At what volume per atom does the pressure of Ga (diamond) equal -1.8 GPa to within 0.1 GPa? This is determined by BLYP calculations in VASP 6.6.1. The set of permitted settings is restricted to 26.509, 27.614, 27.615, 28.719, 29.823 and 30.928 Å³.

At 30.928 Å³ the calculation yields -2.0 GPa.

It is known that a smaller volume means a higher pressure. With the present value too low, the next run uses 29.823 Å³ and gives -1.5 GPa. The target -1.8 GPa is bracketed by the results for the adjacent settings 29.823 Å³ and 30.928 Å³, and neither result is within the tolerance. Of the two, 30.928 Å³ comes closer, at -2.0 GPa. Interpolating linearly, the target would be reached near 30.486 Å³.